The question is at what biaxial strain in the (001) plane the volume per atom of Sc4GeSnTe8 (C222) reaches 31.4 Å³, to within 0.1 Å³. It is answered by calculations with PBE in GPAW. Worth bearing in mind that runs are limited to 0, +1, +2 and +3 %.

A first calculation at 0 % comes out at 30.2 Å³.

Because stretching a crystal usually gives it more volume, and the current value is too low, +2 % is the setting to try next. It gives 31.0 Å³.

A straight line through the last two runs reaches the target at about +3.0 %. The nearest setting available is +3 %, which gives 31.4 Å³.

Inside the tolerance, so no further runs are needed. Three runs in all.